Finding the biaxial strain in the (10-10) plane that gives Ti3TaAl2C2 (P3m1) a wanted density

The task is to find the biaxial strain in the (10-10) plane at which the density of Ti3TaAl2C2 (P3m1) reaches 6.131 g/cm³, within 0.010 g/cm³. We answer it with PBEsol calculations in Quantum ESPRESSO 7.5. Here the available settings are -0.75, 0, +0.75 and +1.5 %, and results exist for no others.

The first run, at 0 %, gives 6.093 g/cm³. As the value we have is too low, we use the fact that stretching a crystal usually lowers its density to decide where to go next. This points to -0.75 %, for which the calculation gives 6.164 g/cm³. The search therefore stops without success. The results for -0.75 % and 0 %, two neighbouring settings, enclose 6.131 g/cm³, but neither is within the tolerance. We report -0.75 % as the closest, with 6.164 g/cm³, and note that a straight line between the two results reaches the target at about -0.40 %.